Which of 15 crystals of three elements has a transverse speed of sound of 1.91 km/s, within 0.10 km/s? We calculate the transverse speed of sound with PET-OMat-S in UPET, one candidate at a time. The following table lists the candidates together with their known mean atomic mass.

```
candidate	structure	mean atomic mass (u)
ZnPd4Pb	P-6m2	116.4
SrZnO2	P4/mmm	46.2
MgMnSe2	P-4m2	59.3
InNiAu2	Pmmm	141.9
Ta2Al5Rh	P4/mmm	75.0
MgBe3Te4	P-43m	70.2
Pb2SeS	C2/m	131.4
Ti2Si3C5	R3m	24.0
VCrBi2	P-3m1	130.2
AlCuPt	Imm2	95.2
La2CdCu	P4/mmm	113.4
Hf3VN4	Pm-3m	80.3
InPdSn2	P-3m1	114.7
Zr3WN4	Pm-3m	64.2
AlBAs2	P3m1	46.9
```

For crystals of three elements, earlier results suggest that the transverse speed of sound is mostly lower where the mean atomic mass is higher. We use this as a guide.

The first candidate is Hf3VN4, and its transverse speed of sound comes out as 3.49 km/s.

The result is too high. Going to a higher mean atomic mass leads us to Pb2SeS (mean atomic mass 131.4 u), with a result of 1.79 km/s.

We next take VCrBi2, whose mean atomic mass of 130.2 u is closest to the linear estimate of 127.8 u from the last two results. It gives 1.82 km/s.

With this result inside the tolerance, the search stops here, after three runs.